Calculations with PBEsol in Quantum ESPRESSO are used to find the pressure at which the density of Cu3Ir (Cmmm) equals 13.01 g/cm³ to within 0.03 g/cm³. Only the settings 0, 4, 8 and 12 GPa were available for the runs.

At 0 GPa, the first run yields 12.81 g/cm³. It is known that pressure raises the density. With the present value too low, the next run therefore uses 8 GPa, which yields 13.25 g/cm³. From a straight line through the last two points, about 3.6 GPa should reach the target. Running at the nearest setting, 4 GPa, gives 13.00 g/cm³. Here the tolerance is met, and the search stops after three runs in total.

The complete set of runs, arranged in the order in which they were made, is given in the table that follows.

\begin{tabular}{lr}
\hline
pressure (GPa) & density (g/cm³) \\
\hline
0 & 12.81 \\
8 & 13.25 \\
4 & 13.00 \\
\hline
\end{tabular}